**The Fermi velocity of FePd (NiAs type) as a function of shear strain between [1-100] and [0001]**

Calculations with PBEsol, done in VASP, are used to find the shear strain between [1-100] and [0001] at which the Fermi velocity of FePd (NiAs type) comes to 3.64 ×10⁵ m/s, within a tolerance of 0.01 ×10⁵ m/s. For reference, the available settings are 0, +1.8, +3.6 and +5.4 %, and no others.

Starting at 0 %, the calculation gives 3.68 ×10⁵ m/s. A value above the target at the outermost setting leaves settings on one side only. The next, +1.8 %, yields 3.67 ×10⁵ m/s. The target is still ahead in the same direction. A run at +3.6 % gives 3.64 ×10⁵ m/s. The value is now close enough to 3.64 ×10⁵ m/s, and the search ends after three runs.